Here is how I searched the 13 crystals of three elements for one with an effective hole mass of 0.650 mₑ, to within 0.060 mₑ. Each effective hole mass was calculated separately with PBE in GPAW 26.7.0. The table below lists the minimum direct gap of each candidate, taken from earlier calculations.

| candidate | structure | minimum direct gap (eV) |
|---|---|---|
| ZrHf2O6 | P-3m1 | 3.70 |
| TaCuN2 | R-3m | 0.85 |
| Sr2HgP2 | Ibam | 0.59 |
| GeSnN2 | Ima2 | 1.54 |
| Cu3BiS3 | P2_12_12_1 | 0.64 |
| HfNiSi | half-Heusler | 1.18 |
| Mg6SeS5 | P3m1 | 2.71 |
| YTaO4 | P2_1 | 3.42 |
| Na3BrO | Pm-3m | 1.89 |
| Al3In2P5 | R3m | 1.62 |
| Zn4TeSe3 | P-43m | 0.97 |
| KYC4 | C2/m | 2.56 |
| HfSi7C8 | Pm | 1.81 |

Since earlier results for crystals of three elements show that a larger minimum direct gap mostly comes with a larger effective hole mass, I let this guide the choice.

The first candidate was Na3BrO, with an effective hole mass of 1.469 mₑ.

Being too high, the result pointed to a crystal with a smaller minimum direct gap. That was TaCuN2, at 0.85 eV, with a result of 0.340 mₑ.

From a straight line through the last two results I estimated a minimum direct gap of about 1.14 eV, and HfNiSi, at 1.18 eV, was the closest one still untried. Its result was 0.676 mₑ.

That matches 0.650 mₑ, so this crystal is the one the search was after.